Which of 14 crystals of three elements has a mean nearest-neighbour distance of 2.3807 Å, within 0.0300 Å? The mean nearest-neighbour distance is calculated with CHGNet 0.3.0+D3(BJ) in the chgnet package, one candidate at a time.

The candidates and their known mean atomic masses are as follows.

```
candidate         structure  mean atomic mass (u)
W2TeS3               Pmc2_1                    99
GaAlSb2                 R3m                    85
HfSnO4                 Cmmm                    60
HfBrN                  Pmmn                    91
NaBF4                  Cmcm                    18
Al2SeS                P-3m1                    41
Nb2AsP                   Pc                    73
KCdF3      cubic perovskite                    42
Sc2Si2O7               C2/m                    23
GeSeS                  P3m1                    61
RbCdF3     cubic perovskite                    51
ZrTiO4               I4_1/a                    34
ScAl3O6                  Cm                    22
La4PdO8                Cmmm                    61
```

Earlier results for crystals of three elements show that those with a higher mean atomic mass mostly have a larger mean nearest-neighbour distance. This guides the choice of the next candidate.

NaBF4 is calculated first. The result is 1.5602 Å.

Since the value is too low, GaAlSb2 is chosen next for its higher mean atomic mass, 85 u. It gives 2.6396 Å.

Joining the last two results by a straight line suggests a mean atomic mass of about 69 u. Nb2AsP, at 73 u, is the nearest remaining candidate and gives 2.5390 Å.

By a linear estimate from the last two results, the target lies near a mean atomic mass of 54 u. The closest candidate left is RbCdF3 (51 u). It gives 2.4225 Å.

A straight line through the last two results puts the target at a mean atomic mass of about 43 u. Of the remaining candidates, KCdF3 comes nearest, with 42 u, and gives 2.4003 Å.

That settles it: this is the crystal that was looked for.